Search over biaxial strain in the (001) plane for a target density of AlIn5P6 (Pm)

The target was a density of 4.32 g/cm³ for AlIn5P6 (Pm), with a tolerance of 0.01 g/cm³, and the setting to find was the biaxial strain in the (001) plane. All runs used PBE in VASP. The calculations could only be run at -0.5, 0, +0.5 and +1 %.

I started at 0 %, which gave 4.29 g/cm³.

Since stretching a crystal usually lowers its density and the current value was too low, the next run went to -0.5 %. That run gave 4.32 g/cm³. Since that was close enough to 4.32 g/cm³, no further runs were needed.